Finding a given electron affinity among films with (101) faces

We look for an electron affinity of 3.92 eV, within 0.09 eV, among 8 films with (101) faces. Each candidate gets its own LDA calculation in VASP. We start from earlier calculations of the mean nearest-neighbour distance. The table gives it for every candidate.

\begin{tabular}{lrrr}
\hline
candidate & crystal structure & film & mean nearest-neighbour distance (Å) \\
\hline
Mg4SiGe(101) & P4/mmm & 3.6 Å & 2.6733 \\
InTlSe2(101) & I4/mcm & 7.6 Å & 2.6716 \\
Ge3Se2O4(101) & – & 7 Å, Se at the surface & 1.9665 \\
Bi2SeO2(101) & I4/mmm & 3.7 Å & 2.2652 \\
Ge3S2O4(101) & – & 7 Å, S at the surface & 1.9382 \\
YClO(101) & P4/nmm & 13.2 Å & 2.3862 \\
GeO2(101) & rutile & 7.2 Å & 1.8270 \\
SiO2(101) & P4\_12\_12 & 8.0 Å & 1.6248 \\
\hline
\end{tabular}

Among films with (101) faces, those with a larger mean nearest-neighbour distance mostly have a smaller electron affinity. We use this trend to choose the next candidate.

We start with GeO2(101), which gives 6.58 eV. Too high. Next comes InTlSe2(101), whose mean nearest-neighbour distance is larger at 2.6716 Å. Its result is 3.95 eV. Its result lies within the tolerance of the target value, 3.92 eV. This crystal is the one sought.